Calculations with UPET, using PET-MAD-S 1.6+D3(BJ), are employed to determine the pressure at which the lattice parameter a of AlB7P8 (P-6m2) equals 6.5095 Å to within 0.0040 Å. Calculations are, however, available only at 0, 1.5, 3, 4.5 and 6 GPa, so the answer must be drawn from these settings alone.

A first calculation at 0 GPa produces 6.5837 Å.

Because pressure usually shortens the lattice parameters, a value that is too high indicates which side of the range to explore. The next run, at 1.5 GPa, yields 6.5618 Å.

On a linear estimate, the target should be met at approximately 5.1 GPa. The closest setting on offer is 4.5 GPa, and there the result is 6.5258 Å.

Drawing a straight line through the two most recent results, one expects the target at roughly 5.9 GPa. At 6 GPa, the nearest available setting, the value is 6.5105 Å.

As this is within the tolerance of the target, the search is complete, having required four runs in all.